Search among crystals that contain zinc for a specified band gap

A crystal with a band gap of 1.24 eV, within 0.10 eV, was searched for among 13 crystals that contain zinc. To this end, the band gap was computed with the unnamed code, using LDA, for one candidate at a time.

The candidates are listed below together with their known mean atomic mass.

\begin{tabular}{lrr}
\hline
candidate & structure & mean atomic mass (u) \\
\hline
ZnTe & F-43m & 96.49 \\
ZnS & P6\_3mc & 48.72 \\
Zn3Sb4O6F6 & I-43m & 47.01 \\
ZnNi & P4/mmm & 62.04 \\
Ti3Zn & Cu3Au type & 52.25 \\
ZnAu & CsCl type & 131.18 \\
ZnPt & P4/mmm & 130.23 \\
LaZnSbO & P4/nmm & 85.51 \\
Zn7BeO8 & Cm & 37.17 \\
MgZnO2 & R-3m & 30.42 \\
ZnCu & CsCl type & 64.46 \\
LiZnPS4 & I-4 & 33.08 \\
ZnS & zinc blende & 48.72 \\
\hline
\end{tabular}

Candidates were selected with the help of earlier results for crystals that contain zinc, which show that a higher mean atomic mass mostly coincides with a smaller band gap. A value of 0.00 eV was obtained for the first candidate, ZnAu. This result is too low, so a crystal with a lower mean atomic mass was chosen next: ZnTe, whose mean atomic mass is 96.49 u. It gave 1.27 eV. This crystal matches the target of 1.24 eV within the tolerance and was accordingly taken as the result of the search.